For Zn2Sn2AsP3 (C2), I look for the biaxial strain in the (010) plane that brings the minimum direct gap to 1.161 eV, with a tolerance of 0.010 eV. Each run is an HSE06@PBE calculation in GPAW. Before these calculations, I relaxed the crystal structures with PBEsol. I can only run the calculation at the following settings: -1, 0, +1 and +2 %.

I start with a run at 0 % and obtain 1.380 eV.

That is too high, and a single run does not tell me which way to go, so I make a second run at −1 %. It gives 1.401 eV.

The value moved away from the target. Going the other way, to +2 %, I get 1.161 eV.

That meets the tolerance, and the search is complete.